Adjusting biaxial strain in the (001) plane to reach a target minimum direct gap in AgAu2N (P4/mmm)

The question is: what biaxial strain in the (001) plane brings the minimum direct gap of AgAu2N (P4/mmm) to 1.04 eV, to within 0.01 eV? The calculations use HSE06+D3(BJ) in VASP. The structures used here are not relaxed with the same method. They were relaxed earlier with PBEsol. For this question, the set of allowed settings is fixed: -1, -0.5, 0, +0.5 and +1 %.

Run 1 is at 0 % and gives 1.10 eV.

The value is above the target. With only one run we cannot tell which way to move, so we try -1 %. The result is 0.97 eV.

A straight line through the last two runs reaches the target at about -0.46 %. The nearest available setting is -0.5 %, and it gives 1.04 eV.

This lies within the tolerance around the target, and the search is complete after three runs.